Among 9 crystals that contain aluminium, one is wanted with a Young's modulus of 119.15 GPa, give or take 8.00 GPa. The Young's modulus comes from MACE-MPA-0 calculations in MACE, run for one candidate at a time. For each candidate, the volume per atom is known from earlier calculations:

| candidate | structure | volume per atom (Å³) |
|---|---|---|
| Zn2AlPN4 | I-4 | 10.7 |
| ScAl5In2N8 | P2/m | 10.0 |
| Sc5AlN6 | C2/m | 11.0 |
| YAl2Ga5O12 | R3 | 10.2 |
| Al5GaP3N3 | P3m1 | 15.2 |
| ScVAlAs | Pmn2_1 | 16.7 |
| Al3CoNiPt | C2/m | 12.8 |
| Hf4Al2CO | P-3m1 | 16.1 |
| Al2CoRu | I4_1/amd | 12.7 |

For crystals that contain aluminium, earlier results point to a simple pattern: the volume per atom and the Young's modulus tend to move in opposite directions. A larger volume per atom mostly means a lower Young's modulus, and the choice follows from that. Starting with Hf4Al2CO, the calculation gives 191.82 GPa. Since the result is above the target, a crystal with a larger volume per atom comes next. ScVAlAs, at 16.7 Å³, gives 117.51 GPa. The result falls within the tolerance, so this crystal is the answer and no more candidates need checking.